## Setting the density of states near the Fermi level of LiBi (P4/mmm) through the thickness of a film with (110) faces

The task is to find the thickness of a film with (110) faces at which LiBi (P4/mmm) has a density of states near the Fermi level of 0.297 states/eV per atom, within 0.005 states/eV per atom, using PBEsol in GPAW. Calculations are available only at the following settings: 7.1, 11.8, 16.5 and 21.3 Å.

A first run is made at 11.8 Å. It gives 0.389 states/eV per atom.

This is too high, and one run does not show which way to go. A second run at 16.5 Å gives 0.297 states/eV per atom.

The value falls inside the tolerance around the target, 0.297 states/eV per atom, and the search ends.